# Exercise: tuning the in-plane stress of In2Pt (antifluorite) through the biaxial strain in the (001) plane

Exercise: find the biaxial strain in the (001) plane for which the in-plane stress of In2Pt (antifluorite) equals 2.493 GPa to within 0.300 GPa. We use r2SCAN, as implemented in VASP. Only the settings -2, -1, +1 and +2 % are available for the calculations.

Step 1: run at -2 %. The value is -2.574 GPa. Physics helps here: more stretching needs more tensile stress. The current value is too low. So we move to +1 %. Its result is 1.269 GPa. The linear estimate is +2.0 %. Of the available settings, +2 % is nearest. It yields 2.567 GPa. That is close enough to 2.493 GPa. No further run is needed.